Our goal is a band gap of 0.908 eV, within 0.100 eV, among 13 crystals that contain indium. We run G0W0@PBE in VASP on one candidate at a time. The crystal structures had been relaxed with PBE+D3(BJ) before these calculations.

For every candidate, the mean atomic mass is known beforehand and listed here.

<table>
<tr><th>candidate</th><th>mean atomic mass (u)</th></tr>
<tr><td>GaInS2 (Pm)</td><td>62.17</td></tr>
<tr><td>InS (P-6m2)</td><td>73.44</td></tr>
<tr><td>InBrO (Pmmn)</td><td>70.24</td></tr>
<tr><td>Ga3InTe4 (P3m1)</td><td>104.30</td></tr>
<tr><td>GaInSe2 (Pm)</td><td>85.62</td></tr>
<tr><td>InSbI3Cl3 (P3)</td><td>90.45</td></tr>
<tr><td>AlInO3 (R3m)</td><td>37.96</td></tr>
<tr><td>In4Se3S (Pm)</td><td>91.03</td></tr>
<tr><td>Al2InN3 (P-3m1)</td><td>35.13</td></tr>
<tr><td>GaInTeS (R3m)</td><td>86.05</td></tr>
<tr><td>Ga3InSe2S2 (P3m1)</td><td>68.26</td></tr>
<tr><td>ScInTeSe2 (R3m)</td><td>89.06</td></tr>
<tr><td>AlInS3 (Cm)</td><td>47.60</td></tr>
</table>

The choice is guided by what earlier results show for crystals that contain indium: where the mean atomic mass is higher, the band gap is mostly smaller. Our first candidate, InS, gives a band gap of 1.390 eV. To bring the result down, we choose GaInSe2, whose mean atomic mass of 85.62 u is higher. Its result is 1.145 eV. A straight line through the last two results puts the target at a mean atomic mass of about 97.40 u. Among the remaining candidates, In4Se3S comes nearest (91.03 u), and it gives 0.978 eV. In4Se3S, with 0.978 eV, meets the target of 0.908 eV. That took three runs.